## Si3GeO8 (Immm): choosing the biaxial strain in the (001) plane to reach a given minimum direct gap

The question here is at which biaxial strain in the (001) plane the minimum direct gap of Si3GeO8 (Immm) reaches 3.665 eV, within 0.020 eV. I answered it with PBEsol calculations in Quantum ESPRESSO 7.5. I could run the calculations only at the following settings: 0, +0.75, +1.5 and +2.25 %.

The starting point was 0 %, where the value came out as 3.820 eV. At the extreme setting used first, the result came out too high. This left settings on one side only, and the following run, at +1.5 %, gave 3.514 eV. The last two runs, joined by a straight line, point to about +0.76 %. I therefore calculated at +0.75 % and obtained 3.670 eV. The run at +0.75 % gave 3.670 eV, which meets the target of 3.665 eV.